### Picking a crystal from crystals that contain zinc by its formation energy

Using LDA in Quantum ESPRESSO 7.5, we calculate the formation energy of 14 crystals that contain zinc one by one until a value of −2.08 eV/atom, within 0.10 eV/atom, turns up.

The table below lists the mean nearest-neighbour distance for each candidate, taken from earlier calculations.

| candidate | structure | mean nearest-neighbour distance (Å) |
|---|---|---|
| BaSrZnMoO6 | F-43m | 2.10 |
| Zn2PHO5 | P-1 | 1.51 |
| Zn3Cd2Se2S3 | R3m | 2.37 |
| ZnAg3 | C2/m | 2.71 |
| Zn2CdO3 | P3m1 | 1.97 |
| ZnTe | NiAs type | 2.81 |
| ZnS | R3m | 2.29 |
| ZnSnSe2 | P-4m2 | 2.54 |
| ZnAlCdAgS4 | I-4 | 2.31 |
| ZnSe | rock salt | 2.60 |
| ScZnInO4 | R3m | 2.00 |
| ZnCd3O4 | Pm-3m | 2.28 |
| MgZnO2 | R-3m | 2.09 |
| ZnCd2HgTe4 | P-4m2 | 2.72 |

Earlier results for crystals that contain zinc show that those with a larger mean nearest-neighbour distance mostly have a higher formation energy. We use this to guide the choice. The calculation for Zn3Cd2Se2S3, our first candidate, gives a formation energy of −0.69 eV/atom. That result is too high, so a crystal with a smaller mean nearest-neighbour distance comes next: Zn2CdO3, whose mean nearest-neighbour distance is 1.97 Å. It gives −1.47 eV/atom. From the last two results, a linear estimate places the target at a mean nearest-neighbour distance of about 1.66 Å. Among the candidates left, Zn2PHO5 with 1.51 Å is nearest. It gives −2.04 eV/atom. This is the crystal we were looking for, so the search ends here.